Choosing the biaxial strain in the (0001) plane at which KAlSiO4 (P31c) attains a required volume per atom

At which biaxial strain in the (0001) plane does the volume per atom of KAlSiO4 (P31c) reach 14.17 Å³, to within 0.04 Å³? Calculations with AM05 in SIESTA are used to find out. Calculations can be run only at the following settings: -3, -2, -1 and 0 %.

The first run, at 0 %, gives 14.63 Å³.

The current value is too high. It is known that stretching a crystal usually gives it more volume, so the appropriate next step is -1 %, for which the value is 14.38 Å³.

From the last two runs, a linear estimate places the target near -1.8 %. The run at -2 %, the nearest available, yields 14.14 Å³.

That is close enough to the target to count, and the search ends here.